We look for a crystal among 9 point defects in crystals that contain gold with a change in volume per atom of -0.854 %, to within 0.040 %. Each run covers one candidate, with PBE in SIESTA 5.4.2. Known distance to the site's neighbours of the candidates, from earlier calculations:

| candidate | crystal structure | defect | mean distance to neighbours (Å) |
|---|---|---|---|
| CuAu5Sn6 | P-3m1 | 6.67% Pd | 2.83 |
| Li3Au | Fm-3m | Ni-doped, cell of 32 atoms | 2.64 |
| CuAuSn2 | P3m1 | 5.56% In | 2.79 |
| LuInAu2 | Heusler | 12.5% Sc | 2.94 |
| Au5Sn | R32 | Sb-doped, cell of 24 atoms | 3.00 |
| AuBiO3 | Ama2 | 8.33% N | 2.01 |
| Au | Cmcm | 6.25% Ag, +0.8% biaxial strain in the (11-20) plane | 2.96 |
| LaAuSn | P6_3mc | 16.7% Li, +1.2% biaxial strain in the (0001) plane | 3.07 |
| La2AuPt | Amm2 | 12.5% Sr | 3.24 |

Among point defects in crystals that contain gold, a larger distance to the site's neighbours has mostly gone with a larger change in volume per atom in earlier results, and the choice follows this. Run 1, LuInAu2 with 12.5% Sc: -0.735 %. This is too high, so next is a crystal with a smaller distance to the site's neighbours: CuAu5Sn6 with 6.67% Pd, with 2.83 Å. It gives -0.855 %. This is the crystal that was looked for, and the search ends.